Target density among crystals that contain aluminium

A crystal with a density of 4.3 g/cm³, within 0.1 g/cm³, is sought among 11 crystals that contain aluminium. One candidate at a time is calculated with PBE in the unnamed code.

The table gives the known mean atomic mass for every candidate.

| candidate | structure | mean atomic mass (u) |
|---|---|---|
| AlGa2As3 | Immm | 65.2 |
| Al3CoNi2 | P-3m1 | 42.9 |
| AlCd2O | Cmmm | 67.0 |
| ScAl3F | P4_2/mcm | 29.0 |
| GaAlAs2 | P-4m2 | 61.6 |
| ZrAl2N3 | P6_3mc | 31.2 |
| Sc2AlP3 | P4mm | 35.0 |
| Al3C2 | R-3m | 21.0 |
| Al5InAs6 | P3m1 | 58.3 |
| Al3BSb2 | Imm2 | 55.9 |
| AlP2 | I4/mmm | 29.6 |

Earlier results are available for crystals that contain aluminium. They show that the density mostly rises with the mean atomic mass, so a higher mean atomic mass points to a higher density. This guides the selection. For AlGa2As3, the first candidate, the density is 4.8 g/cm³. The value lies above the target. The next choice is Al5InAs6, with a lower mean atomic mass of 58.3 u. It gives 4.0 g/cm³. A straight line through the last two results puts the target at a mean atomic mass of about 60.9 u. Of the remaining candidates, GaAlAs2 comes nearest, with 61.6 u. It gives 4.3 g/cm³. This value is within the tolerance. The search ends with this crystal, after three runs.